The question was at which biaxial strain in the (0001) plane the in-plane stress of Cd6TeSe2S3 (P3m1) would be 1.09 GPa, with a tolerance of 0.10 GPa. It was answered by runs with PBE in GPAW 26.7.0. The available settings were limited to -1.5, -0.75, +0.75 and +1.5 %, and no runs were made at other values.

The first run, at -1.5 %, gave -1.22 GPa. -0.75 % was tried next and gave -0.60 GPa. It had been chosen because the value was too low and because more stretching needs more tensile stress.

A linear estimate from the last two runs gave about +1.29 %, and the calculation was therefore made at +1.5 %, the nearest setting, yielding 1.12 GPa. This met the tolerance, and the search stopped after three runs.